This protocol describes a search for the strain along [110] under uniaxial stress at which the phonon-limited electron mobility at 300 K along the stress of AlP (zinc blende) equals 608.13 cm²/(V s) within 10.00 cm²/(V s). All runs use PBEsol in Quantum ESPRESSO. The mobility also draws on other calculations: HSE06 bands from VASP, and GGA electron–phonon couplings from Quantum ESPRESSO. Each run must use one of the settings -0.5, 0, +0.5 and +1 %. Other settings are not available.

We begin with 0 %, which yields 525.12 cm²/(V s). That is too low. With one run we cannot tell which way to go, so a second run is made at +1 %. It gives 766.77 cm²/(V s). A straight line through the two latest points gives about +0.34 %. We run the nearest available setting, +0.5 %, and get 610.62 cm²/(V s). That is close enough to the target, and no further run is needed.